The task: find the biaxial strain in the (001) plane at which W3MoO12 (P4/mmm) has a minimum direct gap of 0.19 eV, give or take 0.01 eV. Calculations with PBEsol, run in VASP 6.6.1, will answer it. Keep in mind that runs can only be done at the following settings: -1, -0.5, 0, +0.5 and +1 %.

Starting at -1 %, the result is 0.30 eV. At this point the search has one direction open: the first run used an end setting and its value was too high. So 0 % is next, and it gives 0.24 eV. A straight line through the last two runs reaches the target at about +0.83 %. The nearest available setting is +1 %, which gives 0.19 eV. We are now within the tolerance, which ends the search after three runs.